For ReO3 (ReO3 type), which biaxial strain in the (111) plane gives a product of resistivity and mean free path of 12.668 ×10⁻¹⁶ Ω m², to within 0.020 ×10⁻¹⁶ Ω m²? Calculations with PBEsol, run in the unnamed plane-wave code, will tell us. The runs are restricted to -3, -2, -1 and 0 %, and no other settings can be used.

Starting at 0 %, we obtain 13.075 ×10⁻¹⁶ Ω m². At the extreme setting the value is too high. With no setting further out to try, the search has to continue on the opposite side, and −2 % is the next candidate. Its result is 12.736 ×10⁻¹⁶ Ω m².

The last step went in the right direction but not far enough, so the next run is at −3 %. It gives 12.662 ×10⁻¹⁶ Ω m². That is within the tolerance, so the search finishes after three runs.

The following table gathers the runs described above, listed in the order they were done.

```
strain (%)  resistivity × mean free path (×10⁻¹⁶ Ω m²)
0                                               13.075
−2                                              12.736
−3                                              12.662
```